Searching crystals of two elements for a wanted density

From 13 crystals of two elements, find one with a density of 8.678 g/cm³, to within 0.400 g/cm³. Candidates are calculated singly with MACE-MPA-0 in MACE 0.3.16. For all candidates, the mean atomic mass is given below:

| candidate | structure | mean atomic mass (u) |
|---|---|---|
| Si2Ge3 | R3m | 54.8 |
| Ti3Al | Cu3Au type | 42.6 |
| NiSe | zinc blende | 68.8 |
| LuGa3 | Cu3Au type | 96.0 |
| WN | zinc blende | 98.9 |
| Fe2Ni3 | R-3m | 57.6 |
| FeSi | P6/mmm | 42.0 |
| VAs | Pnma | 62.9 |
| Fe5Pt | P-3m1 | 79.1 |
| Ni3Pb | Cu3Au type | 95.8 |
| Ta3Al | R-3m | 142.5 |
| WS2 | P4_2/mnm | 82.7 |
| Ni2Si | antifluorite | 48.5 |

Earlier results for crystals of two elements show that those with a higher mean atomic mass mostly have a higher density. This guides the choice of the next candidate.

Candidate one, Si2Ge3, has a density of 4.129 g/cm³. Since the value is too low, the search moves to a higher mean atomic mass. The choice is Ni3Pb (95.8 u), which gives 11.562 g/cm³. From the last two results, a linear estimate points to a mean atomic mass of about 79.9 u. Of the remaining crystals, Fe5Pt, at 79.1 u, is nearest. It gives 10.238 g/cm³. Next comes Fe2Ni3, whose mean atomic mass of 57.6 u is nearest to 59.4 u, where a straight line through the last two results reaches the target. It gives 8.431 g/cm³. Since this result meets the target within the tolerance, this crystal is the answer.